**Si4Ge3C (Amm2): choosing the strain along [010] under uniaxial stress to reach a target mean nearest-neighbour distance**

For Si4Ge3C (Amm2), we search for the strain along [010] under uniaxial stress that brings the mean nearest-neighbour distance to 2.204 Å within 0.001 Å. Each run is a PBEsol calculation in GPAW 26.7.0. The choice is limited to -1, -0.5, 0, +0.5 and +1 %. Runs at other settings are not possible.

Our starting point is 0 %, which gives 2.209 Å. The result so far is too high, and stretching a crystal usually moves its atoms apart. On that basis the search continues with -0.5 %, which returns 2.207 Å. A straight line through the last two runs reaches the target at about -1.25 %. The nearest available setting is -1 %, which gives 2.204 Å. This is within the tolerance, so the search ends here.